The question here is which biaxial strain in the (0001) plane brings the density of Ga5As4P (R3m) to 4.802 g/cm³, within 0.010 g/cm³. We answer it with PBE calculations in VASP. Only -1, 0, +1 and +2 % are available as settings for the runs.

At 0 %, the first calculation comes out at 4.876 g/cm³. The value so far is too high. Since stretching a crystal usually lowers its density, the next setting to try is +1 %, which gives 4.798 g/cm³. That is within the tolerance, so the search ends here after two runs. An interpolation between the runs suggests that exactly 4.802 g/cm³ would come at about +0.95 %.